The question addressed here is what pressure gives CdF2 (fluorite) an effective hole mass of 2.832 mₑ, allowing a deviation of 0.005 mₑ. It is answered by calculations with LDA in ABINIT. Runs can be carried out at 0, 2.5, 5 and 10 GPa and at no other settings.

The value obtained at 0 GPa, the starting point, is 2.809 mₑ. With the first run at the outermost setting and its value too low, only settings on the opposite side are left to consider. The next run, at 5 GPa, gives 2.859 mₑ. A straight line through the last two runs reaches the target at about 2.3 GPa. The nearest available setting, 2.5 GPa, gives 2.833 mₑ. As this lies within the tolerance around the target value, 2.832 mₑ, the search stops here after three runs.